We look for the biaxial strain in the (0001) plane at which SrMn2As2 (P-3m1) has a mean nearest-neighbour distance of 2.5787 Å, within 0.0007 Å, and run PBE calculations in GPAW 26.7.0 to find it. We pick the answer from -1.6, -0.8, 0, +0.8 and +1.6 %, because those are the only settings we can run.

We begin with 0 %, which gives 2.5817 Å.

So far the result is too high. We know that stretching a crystal usually moves its atoms apart, so the next run uses -0.8 % and gives 2.5785 Å.

This lies within the tolerance, so the search stops here after two runs.

Exactly 2.5787 Å would come at about -0.750 %, by interpolation between the runs.